# Share of Se replaced by Te as a handle on the lattice parameter a of ZrSeS (single layer)

Which share of Se replaced by Te gives ZrSeS (single layer) a lattice parameter a of 3.7546 Å, within 0.0030 Å? Calculations with SevenNet-0 in SevenNet 0.13.0 will tell us. Here the choice is fixed in advance: a run is possible at 0, 25, 50 and 75 % and at no other setting.

The first run, at 50 %, gives 3.7790 Å. That's too high, and from one run we can't tell which way to move, so the next run is at 25 %. It gives 3.7533 Å. That is within the tolerance, so we stop.